### On the dependence of the lattice parameter a of Al3Ga2InN6 (Cm) on pressure

The aim is to find, by calculation with MACE-MPA-0 in MACE, the pressure for which the lattice parameter a of Al3Ga2InN6 (Cm) equals 11.695 Å within 0.020 Å. Calculations are available at 0, 4, 8 and 16 GPa and at no other settings.

A first calculation is made at 0 GPa and returns 11.868 Å. So far the result is too high. It is known that pressure usually shortens the lattice parameters, and this points the search toward 8 GPa. The value there is 11.688 Å. This meets the target: at 8 GPa, the value is 11.688 Å, after two runs in total. Between the calculated points, interpolation gives about 7.69 GPa as the setting for exactly 11.695 Å.